Searching among crystals that contain aluminium for a crystal with a prescribed band gap

The task is to identify, among 12 crystals that contain aluminium, a crystal whose band gap equals 0.48 eV within 0.09 eV. Calculations are performed with LDA in CP2K for one candidate at a time. The crystal structures were taken from an earlier relaxation with rev-vdW-DF2.

The following table lists the mean atomic mass of each candidate, which is already known.

```
candidate   structure  mean atomic mass (u)
AlGa3SbN3        P3m1                 49.99
AlB2Sb3          Cmcm                 68.98
AlB5N6           Amm2                 13.76
Al2B4PN5         P3m1                 16.52
AlIn2N3          Cmcm                 49.77
AlB2P3           Cmcm                 23.59
AlB2As3          Cmcm                 45.56
AlCoBi2O6        Pmm2                 59.99
Al3B5P8          Pmm2                 23.92
AlB3N4           Pmm2                 14.43
Cr3AlCl4O4       Amm2                 32.40
Al2InBN4         P3m1                 29.45
```

Earlier results for crystals that contain aluminium show that those with a higher mean atomic mass mostly have a smaller band gap, and this guides the choice of the next candidate. As the first candidate we take AlCoBi2O6. Its band gap comes out at 0.00 eV. Because the last result is too low, we move to AlIn2N3, whose mean atomic mass of 49.77 u is lower. The calculation yields 0.54 eV. After two runs, AlIn2N3 is found to meet the target of 0.48 eV, with a value of 0.54 eV.